Ge2TeSe (single layer): biaxial strain in its plane required for a given ionisation energy

For Ge2TeSe (single layer), the biaxial strain in its plane giving an ionisation energy of 5.115 eV, to within 0.030 eV, was sought through a series of calculations with rev-vdW-DF2 in Quantum ESPRESSO. The runs were restricted to the following settings: 0, +1.5, +3 and +6 %.

A first calculation at 0 % yielded 4.503 eV.

The first run, at an extreme setting, had fallen short of the target. With only one direction open, +3 % came next. Its result was 4.859 eV.

A straight line through the last two runs reached the target at about +5.2 %. The nearest available setting, +6 %, gave 5.129 eV.

This lay within the tolerance, and no further settings were tried.

The runs were entered in the following table in the order in which they were performed.

| strain (%) | ionisation energy (eV) |
|---|---|
| 0 | 4.503 |
| 3 | 4.859 |
| 6 | 5.129 |